**Which biaxial strain in the (0001) plane gives the wanted density for Co3CuAg2 (P3m1)**

The density of Co3CuAg2 (P3m1) should come to 9.27 g/cm³, within 0.02 g/cm³. I searched for the biaxial strain in the (0001) plane that does this, using EAM in LAMMPS. The calculations can only be done at -1.6, -0.8, 0, +0.8 and +1.6 %, so those are the values to pick from.

I started at 0 %. That gave 9.36 g/cm³. We are too high at this point. It is known that stretching a crystal usually lowers its density. That points to +1.6 %, which gives 9.20 g/cm³. Drawing a straight line through the last two points gives about +0.90 %. The closest I could run was +0.8 %, which gave 9.28 g/cm³. This lies within the tolerance of the target. The search took three runs.

Here are all the runs, in the order I made them.

```json
[
  {"strain (%)": 0, "density (g/cm³)": 9.36},
  {"strain (%)": 1.6, "density (g/cm³)": 9.20},
  {"strain (%)": 0.8, "density (g/cm³)": 9.28}
]
```